Finding the right biaxial strain in the (111) plane for a chosen in-plane stress in Ti3AlN (Pm-3m)

We look for the biaxial strain in the (111) plane that gives Ti3AlN (Pm-3m) an in-plane stress of −4.5 GPa, within 0.8 GPa. Each run is an SCAN+rVV10 calculation in VASP. Runs were possible at a fixed set of settings only. These were -3, -1.5, +1.5 and +3 %.

We start at +3 %. The result is 6.9 GPa.

It is known that more stretching needs more tensile stress. With the value too high, the search turns to −1.5 %. The result there is −2.6 GPa.

A linear estimate puts the target at roughly −2.4 %. We try −3 %, the nearest setting, and get −6.6 GPa.

Between −3 % and −1.5 % there are no other settings to try. Their results fall on either side of −4.5 GPa, but neither is close enough. The nearer one is −1.5 %, which gives −2.6 GPa. A straight line between the two results crosses the target at about −2.2 %.